Which of 9 crystals of space group I4mm has an elastic constant C33 of 197 GPa, within 10 GPa? The elastic constant C33 is calculated with PET-OMat-S in UPET 0.3.1, one candidate at a time. Earlier calculations provide the mean nearest-neighbour distance for all candidates, as shown here.

```
candidate   mean nearest-neighbour distance (Å)
SrPtSn3                                   2.846
GaNiSn                                    2.617
NbNiWSi6                                  2.461
Cu2Au2SnSb                                2.720
HfTaNbN3                                  2.182
Ni6SiTe2                                  2.468
VSiGe                                     2.602
TaNbWSi6                                  2.651
YCdPt                                     2.952
```

Among crystals of space group I4mm, a larger mean nearest-neighbour distance has mostly gone with a lower elastic constant C33 in earlier results. The choice of the next candidate relies on this, within crystals of space group I4mm only.

The search begins with GaNiSn, whose elastic constant C33 comes out at 54 GPa. This is too low, so a crystal with a smaller mean nearest-neighbour distance is next: NbNiWSi6, with 2.461 Å. It gives 437 GPa. The last two results, joined by a straight line, point to a mean nearest-neighbour distance of about 2.559 Å. Of the remaining crystals, VSiGe (2.602 Å) is nearest, with 264 GPa. Search ended without a match. The results so far and the search rule place the wanted crystal at a mean nearest-neighbour distance between 2.602 Å and 2.617 Å, but none of the untried candidates falls in that range. The closest result was that of VSiGe, at 264 GPa.